This search looks for the biaxial strain in the (0001) plane that gives InMo6S8 (R-3) a density of 5.913 g/cm³, within 0.004 g/cm³. All runs use PBEsol in the unnamed plane-wave code. The choice is limited to -2.25, -1.5, -0.75 and 0 %. Runs at other settings are not possible.

The search starts at 0 %, which gives 5.852 g/cm³.

Current value: too low. Since stretching a crystal usually lowers its density, the search moves toward -1.5 %. The run at -1.5 % gives 5.911 g/cm³.

-1.5 % gives 5.911 g/cm³, which meets the target. Two runs were needed.